# Screening of crystals that contain phosphorus for transverse speed of sound

This memo describes a search among 14 crystals that contain phosphorus for one with a transverse speed of sound of 4.75 km/s, within 0.09 km/s. Candidates are calculated one by one with PW91 in SIESTA.

The mean atomic mass of each candidate is already known and is listed below.

| candidate | structure | mean atomic mass (u) |
|---|---|---|
| AlIn2SbP2 | I-4m2 | 73 |
| TaNbP2 | Imm2 | 84 |
| Mg3P2 | P-3m1 | 27 |
| InP | wurtzite | 73 |
| Li3P | Fm-3m | 13 |
| KMgP | P4/nmm | 31 |
| In2SbP | R3m | 96 |
| Al4As3P | Cm | 45 |
| LaP | rock salt | 85 |
| MgSiP2 | I-42d | 29 |
| GaBP2 | R3m | 36 |
| Al3P2N | I-4m2 | 26 |
| Ca3GeP | Pm-3m | 45 |
| InP | zinc blende | 73 |

Previous results for crystals that contain phosphorus suggest that a higher mean atomic mass is mostly accompanied by a lower transverse speed of sound. The next candidate is chosen on this basis.

The search begins with TaNbP2. Its transverse speed of sound is calculated as 3.58 km/s. To raise the result, the next crystal has a lower mean atomic mass: Al4As3P, at 45 u. Its calculation gives 3.59 km/s. The result lies below the target, so Li3P is taken next because of its lower mean atomic mass of 13 u. It gives 4.79 km/s. The search is therefore complete, with this crystal as the result after three runs.